Reaching a chosen uniaxial stress in TiNbO4 (I-4m2) by adjusting the strain along [110] under uniaxial stress

Using GPAW at the PBEsol level, we search for the strain along [110] under uniaxial stress that brings the uniaxial stress of TiNbO4 (I-4m2) to −2.05 GPa within 0.20 GPa. The accessible settings are limited to -1.6, -0.8, +0.8 and +1.6 %.

At +0.8 %, the initial calculation yields 1.04 GPa.

At this stage the result is too high. It is known that more stretching needs more tensile stress. The search therefore moves to −1.6 %, which yields −1.92 GPa. The result agrees with the target of −2.05 GPa within the tolerance, and the search is complete.